### Determination of the pressure at which ZnSiN2 (R-3m) attains a specified mean nearest-neighbour distance

At which pressure does the mean nearest-neighbour distance of ZnSiN2 (R-3m) come to 1.972 Å, to within 0.001 Å? This is answered here by PBEsol calculations using VASP 6.6.1. The available settings are restricted to 0, 2, 4, 6 and 8 GPa.

The search is begun at 2 GPa, where 1.982 Å is found. The current value being too high, the next setting is taken on the side indicated by the fact that pressure usually brings the atoms closer together. At 4 GPa, 1.977 Å is found. A linear estimate from the last two results places the target near 6.0 GPa. The closest setting available is 6 GPa, which yields 1.972 Å. The result agrees with the target, 1.972 Å, to within the tolerance. The search is therefore stopped.